## Finding the biaxial strain in the (11-20) plane that gives Mn6SnBi (P-6m2) a target mean nearest-neighbour distance

The aim was a mean nearest-neighbour distance of 2.5213 Å for Mn6SnBi (P-6m2), to within 0.0010 Å, by adjusting the biaxial strain in the (11-20) plane. The calculations used PBE in the unnamed code. Please keep in mind that only -3, -2, -1 and 0 % can be computed. Intermediate settings are not accessible.

At 0 %, the calculation gives 2.5273 Å. Because stretching a crystal usually moves its atoms apart, and the current value is too high, the appropriate next step is -2 %. The run there gives 2.5135 Å. Drawing a straight line through the two most recent points puts the target near -0.9 %, so the next run is at -1 %, the closest setting available, and it yields 2.5217 Å. The result is within the tolerance, which ends the search after three runs.